Which biaxial strain in the (0001) plane brings the volume per atom of NbPI (P-6m2) to 21.295 Å³? We accept results within 0.020 Å³. Each run is done with VASP at the PBE+D3(BJ) level. The list of possible settings is fixed: 0, +0.5, +1 and +1.5 %. Runs at other settings are not possible.

The search begins at +1.5 %, with a result of 21.705 Å³. The last result is too high. The relevant physics is that stretching a crystal usually gives it more volume. +1 % lies on the side this suggests. Its result is 21.577 Å³. A straight line through the last two runs reaches the target at about −0.10 %. The nearest available setting is 0 %, which gives 21.308 Å³. That is within the tolerance of the target. The search ends here.